### Control of mean nearest-neighbour distance in SrNbO3 (cubic perovskite) by strain along [001] under uniaxial stress

At which strain along [001] under uniaxial stress does the mean nearest-neighbour distance of SrNbO3 (cubic perovskite) come to 2.1505 Å, within 0.0010 Å? This question is addressed by PET-OMAD-S calculations performed with UPET. No settings other than -3, -2, -1 and 0 % were included in the calculations.

Starting at 0 %, we obtain 2.1766 Å.
The result to date is too high. It is established that stretching a crystal usually moves its atoms apart, so the search continues with -1 %, for which a value of 2.1680 Å is obtained.
From a linear estimate through the last two points, the target should lie at roughly -3.0 %. At -3 %, the closest available setting, we obtain 2.1507 Å.
As this matches 2.1505 Å within the tolerance, the procedure is complete after three runs.